## Strain along [010] under uniaxial stress and the density of Zr3GeO8 (Pmmm)

The task is to find the strain along [010] under uniaxial stress at which the density of Zr3GeO8 (Pmmm) reaches 5.392 g/cm³, within 0.007 g/cm³. PET-MAD-S 1.6+D3(BJ) calculations in UPET 0.3.1 provide the answer. The available runs cover 0, +1, +2 and +3 % and no settings in between.

A first calculation at 0 % returns 5.487 g/cm³.

The current result is too high, and stretching a crystal usually lowers its density. The search therefore tries +2 % next and obtains 5.413 g/cm³.

A straight line through the last two runs reaches the target at about +2.6 %. The nearest available setting is +3 %, which gives 5.376 g/cm³.

The available settings do not include one that hits the target. Settings +2 % and +3 % are adjacent and their results enclose 5.392 g/cm³, but both miss the tolerance. Setting +3 % gives the closer value, 5.376 g/cm³. A straight line through the two results crosses the target at about +2.6 %.

The table below lists every run described above, in the order we made them.

| strain (%) | density (g/cm³) |
|---|---|
| 0 | 5.487 |
| 2 | 5.413 |
| 3 | 5.376 |